The question for this entry: which of 11 crystals that contain arsenic has a band gap of 1.996 eV, within 0.070 eV? We calculate the band gap with G0W0@PBE in VASP 6.6.1, one candidate at a time. We did not relax the structures again here. They come from an earlier relaxation with PBEsol.

We have the mean atomic mass for all candidates in hand. Here it is.

| candidate | mean atomic mass (u) |
|---|---|
| Na3As (P6_3/mmc) | 36.0 |
| Al2InAsP2 (I-4m2) | 50.9 |
| Al2Ga2SbAsP2 (Cm) | 56.5 |
| Fe2SbAsS2 (P2_1) | 62.1 |
| Ga4As3P (Pmm2) | 66.8 |
| Al4Ga2As5P (Cm) | 54.4 |
| InAsO4 (I4_1/a) | 42.3 |
| K2SnAs2S6 (P-3) | 49.0 |
| Ga3AlAs4 (P-4m2) | 67.0 |
| NaAsF6 (Fm-3m) | 26.5 |
| AlGaAsP (I2_12_12_1) | 50.7 |

Earlier results for crystals that contain arsenic show that those with a higher mean atomic mass mostly have a smaller band gap. We use this to guide the choice among the candidates.

We start with Al2Ga2SbAsP2, which gives 1.341 eV.

Too low. The next candidate is Al4Ga2As5P, with a lower mean atomic mass of 54.4 u, and it gives 1.809 eV.

The result is below the target. We move to a lower mean atomic mass and pick AlGaAsP (50.7 u), which gives 2.034 eV.

That meets the target of 1.996 eV within the tolerance, and the search stops here.